Task: among 11 crystals that contain silicon, find one with a maximum zone-centre phonon frequency without LO shift of 105.13 cm⁻¹, within 20.00 cm⁻¹. Method: SevenNet-l3i5. Program: SevenNet 0.13.0. One candidate per run.

For each candidate, earlier calculations provide the mean nearest-neighbour distance. These values are listed below.

<table>
<tr><th>candidate</th><th>mean nearest-neighbour distance (Å)</th></tr>
<tr><td>Sr2SiO4 (I4/mmm)</td><td>2.0414</td></tr>
<tr><td>NbCo2NiSi2 (Pmn2_1)</td><td>2.3514</td></tr>
<tr><td>W2MoSi6 (C222)</td><td>2.5623</td></tr>
<tr><td>CoNiPt2Si8 (R3m)</td><td>2.3501</td></tr>
<tr><td>Si2GeSnC2 (P3m1)</td><td>1.9855</td></tr>
<tr><td>Ni3Pd3Si2Ge (P-6)</td><td>2.4012</td></tr>
<tr><td>HfSiGe2O8 (P2)</td><td>1.8373</td></tr>
<tr><td>MgMn2Ni4Si (R-3m)</td><td>2.4244</td></tr>
<tr><td>CoNi3Si2Ge2 (Pm)</td><td>2.3267</td></tr>
<tr><td>Co2PtSi6 (Immm)</td><td>2.3351</td></tr>
<tr><td>SiGe2 (fluorite)</td><td>2.6761</td></tr>
</table>

Guide for the search: in earlier results for crystals that contain silicon, the maximum zone-centre phonon frequency without LO shift is mostly lower where the mean nearest-neighbour distance is larger.

1. Run 1 is for MgMn2Ni4Si. It gives 296.40 cm⁻¹.
2. The result is too high. Next is a crystal with a larger mean nearest-neighbour distance: SiGe2, with 2.6761 Å. It gives 115.11 cm⁻¹.

This crystal is the one sought. The search ends.